The search seeks, among 11 crystals of space group Pnma, one with a minimum direct gap of 5.45 eV to within 0.20 eV, calculating each candidate in turn with HSE06@PBE in GPAW. All structures are those obtained by prior relaxation with PBEsol.

The candidates, with their known mean atomic mass:

\begin{tabular}{lr}
\hline
candidate & mean atomic mass (u) \\
\hline
Sr2Si & 67.78 \\
Rb2S & 67.67 \\
Al2SiO5 & 20.26 \\
Ba2SiO4 & 52.39 \\
Li3PO4 & 14.47 \\
Cs2S & 99.29 \\
Na2S & 26.01 \\
Li2S & 15.31 \\
YHO2 & 30.48 \\
K2S & 36.75 \\
KNaSe & 47.02 \\
\hline
\end{tabular}

For crystals of space group Pnma, earlier results indicate that the minimum direct gap mostly falls as the mean atomic mass rises: a higher mean atomic mass usually means a smaller minimum direct gap. This informs the selection. KNaSe is taken first and gives 3.06 eV. Since the value is too low, Li2S follows, with its lower mean atomic mass of 15.31 u. The result is 5.12 eV. To raise the result, Li3PO4, with a lower mean atomic mass of 14.47 u, is calculated next: 7.76 eV. The results so far and the search rule place the sought crystal at a mean atomic mass between 14.47 u and 15.31 u, but none of the remaining candidates falls in this range. The closest result, 5.12 eV, was obtained for Li2S.